The task is to find which of 16 crystals of four elements has a volume per atom of 28.75 Å³, within 0.70 Å³. The volume per atom is calculated for one candidate at a time, with PBEsol in VASP.

The following list gives the known mean atomic mass for all candidates.

<table>
<tr><th>candidate</th><th>structure</th><th>mean atomic mass (u)</th></tr>
<tr><td>LiMg2Co3O8</td><td>R3m</td><td>26</td></tr>
<tr><td>Li2NbAgO4</td><td>P-6m2</td><td>35</td></tr>
<tr><td>ZnCu2PbS4</td><td>Pmn2_1</td><td>66</td></tr>
<tr><td>ZrHf2TaSi4</td><td>Pmm2</td><td>93</td></tr>
<tr><td>Al7Co4NiPt2</td><td>Pm</td><td>62</td></tr>
<tr><td>Ga2InSb2As</td><td>Imm2</td><td>95</td></tr>
<tr><td>AlIn5As5P</td><td>Pmm2</td><td>84</td></tr>
<tr><td>KLaSn2Se6</td><td>P4/mmm</td><td>89</td></tr>
<tr><td>MgCuW2O8</td><td>P2</td><td>49</td></tr>
<tr><td>Sc2Al2GaN5</td><td>C2/m</td><td>28</td></tr>
<tr><td>ZrMn6Al3As3</td><td>P-6m2</td><td>56</td></tr>
<tr><td>MnFeCoNi</td><td>P3m1</td><td>57</td></tr>
<tr><td>Zr2Ge3Sn2C</td><td>R3m</td><td>81</td></tr>
<tr><td>Ga6Sb2As3P</td><td>Cm</td><td>76</td></tr>
<tr><td>Ag2SiPbO4</td><td>P-6m2</td><td>64</td></tr>
<tr><td>Cd12Te2SeS9</td><td>P31m</td><td>82</td></tr>
</table>

Since earlier results for crystals of four elements show that a higher mean atomic mass mostly comes with a larger volume per atom, we choose the next candidate with this in mind. Al7Co4NiPt2 is calculated first, and its volume per atom is 12.25 Å³. Since the result is below the target, we turn to a crystal with a higher mean atomic mass, namely ZrHf2TaSi4 (93 u). It gives 16.85 Å³. The value is too low. A higher mean atomic mass should help, so we take Ga2InSb2As, whose mean atomic mass is 95 u, and obtain 28.47 Å³. The search is thus finished after three runs, since this crystal is the one we set out to find.